# Among crystals of space group P-62m that contain germanium: a crystal with a specified density

Among 12 crystals of space group P-62m that contain germanium, the task is to find a crystal whose density is 12.563 g/cm³ to within 0.400 g/cm³. The density is calculated with PBE, in GPAW 26.7.0, candidate by candidate.

The candidates are listed below with their mean atomic mass, which is already known.

```
candidate   mean atomic mass (u)
Ge5C                       62.53
ScRuGe                     72.89
PtWGe                     150.52
Ge5Sn                      80.31
CoWGe                     105.13
SrLi2HfGe2                 70.88
Pt2Ge                     154.26
HfRhGe                    118.01
PdMoGe                     91.67
TaPdGe                    120.00
PdWGe                     120.96
Zr3Ag4Ge2                  94.49
```

Earlier results for crystals of space group P-62m that contain germanium show that those with a higher mean atomic mass mostly have a higher density, which guides the choice.

Candidate one is HfRhGe: 11.746 g/cm³.

That is too low. The next candidate has a higher mean atomic mass: PdWGe (120.96 u), which gives 13.026 g/cm³.

Above target. Next is TaPdGe, whose mean atomic mass is lower, at 120.00 u. It returns 12.374 g/cm³.

This crystal is the one sought, and the search ends.